To find the biaxial strain in the (001) plane that brings the volume per atom of Zn2Si (antifluorite) to 17.28 Å³ (tolerance 0.04 Å³), we ran a series of HSE12s calculations in the unnamed plane-wave code. Within this study, runs can be made at -2, -1, 0, +1 and +2 % and at no other setting.

Our initial setting of 0 % gives 17.36 Å³. At this stage the result was too high. It is known that stretching a crystal usually gives it more volume, so -1 % was chosen next, giving 17.17 Å³. Neither -1 % nor 0 %, which are neighbouring settings, gives a result within the tolerance, although the target of 17.28 Å³ lies between their values. The closest result is that of 0 %, namely 17.36 Å³. A linear estimate between the two points gives about -0.4 %.